# Exercise: the band gap of AlB2AsP2 (P3m1) as a function of the strain along [0001] under uniaxial stress

For AlB2AsP2 (P3m1), we look for the strain along [0001] under uniaxial stress at which the band gap comes to 0.43 eV, allowing a deviation of 0.02 eV. Each run uses PBE+D3 in CP2K 2026.2. Calculations are available only at the following settings: -1.2, 0, +1.2 and +2.4 %.

A first calculation at +1.2 % returns 0.50 eV. So far the value is above the target. A second point at -1.2 % gives 0.68 eV. Drawing a straight line through the last two points gives an estimate of about +2.1 %. We run the nearest setting, +2.4 %, and get 0.39 eV. No setting meets the target of 0.43 eV. Its value falls between the results for +1.2 % and +2.4 %, which are neighbours, but both miss it. Of the two, +2.4 % comes closest at 0.39 eV, and linear interpolation places the target at about +2.0 %.